Candidates for a target volume per atom among crystals of three elements

This section searches 15 crystals of three elements for one with a volume per atom of 8.51 Å³ to within 0.30 Å³, calculating the volume per atom of each candidate in turn with rigid-ion Morse in LAMMPS 22 Jul 2025. The following table gives the mean atomic mass, known beforehand, for every candidate.

| candidate | structure | mean atomic mass (u) |
|---|---|---|
| Li2ZnO2 | P-3m1 | 22.3 |
| ZrTi3O8 | C222 | 30.2 |
| Ba3Zr2O7 | I4/mmm | 58.9 |
| SnSiO4 | Immm | 35.1 |
| ZrTi3O8 | P3m1 | 30.2 |
| CuScO2 | P6_3/mmc | 35.1 |
| TiSnO4 | I-4m2 | 38.4 |
| Zn2NiO3 | Imm2 | 39.6 |
| Al2CoO4 | spinel | 25.3 |
| Zr3SiO8 | Immm | 35.8 |
| Mg3Zn2O5 | R-3m | 28.4 |
| Mg5Zn3O8 | R3m | 27.9 |
| ZnSiO3 | R3m | 28.3 |
| SrMgO2 | R-3m | 36.0 |
| Li2Si2O5 | Ccc2 | 16.7 |

The selection uses a trend seen in earlier results for crystals of three elements: a higher mean atomic mass mostly comes with a larger volume per atom.

The search begins with SrMgO2, for which the calculated volume per atom is 12.95 Å³. The result is too high. Al2CoO4, with a lower mean atomic mass of 25.3 u, follows and gives 9.37 Å³. A straight line through the last two results puts the target at a mean atomic mass of about 22.7 u. Of the remaining candidates, Li2ZnO2 comes nearest (22.3 u). It gives 8.53 Å³. With a deviation from 8.51 Å³ inside the tolerance, this crystal is the one sought.